The question addressed is which of 12 crystals of space group R3m reaches a minimum optical phonon frequency of 58 cm⁻¹, within 3 cm⁻¹. The minimum optical phonon frequency is obtained candidate by candidate from PET-OMat-S calculations in UPET 0.3.1. The mean nearest-neighbour distance of each candidate is known from earlier calculations and is listed below.

\begin{tabular}{lr}
\hline
candidate & mean nearest-neighbour distance (Å) \\
\hline
TiTa2Nb2N5 & 2.1797 \\
LiAlTe2 & 2.6096 \\
Mn2NiAuAs2 & 2.4757 \\
Mn3CoN & 1.7896 \\
Li2VCo3O8 & 1.8316 \\
Fe2CoNi & 2.5029 \\
ZnBe3Se2S2 & 2.1824 \\
MgSnTeSe & 2.9231 \\
Al4CdAs4S & 2.4560 \\
ZrTaNbVC4 & 2.2086 \\
Al5BiSb4 & 2.7037 \\
Nb3VWC5 & 2.1862 \\
\hline
\end{tabular}

In earlier results for crystals of space group R3m, the crystals with a larger mean nearest-neighbour distance mostly have a lower minimum optical phonon frequency. The search makes use of this.

Starting with ZrTaNbVC4, one obtains a minimum optical phonon frequency of 99 cm⁻¹. This is too high, so a crystal with a larger mean nearest-neighbour distance is taken next. The choice is Fe2CoNi, with a mean nearest-neighbour distance of 2.5029 Å, and it gives 57 cm⁻¹. This crystal therefore meets the target of 58 cm⁻¹, and the search concludes after two runs.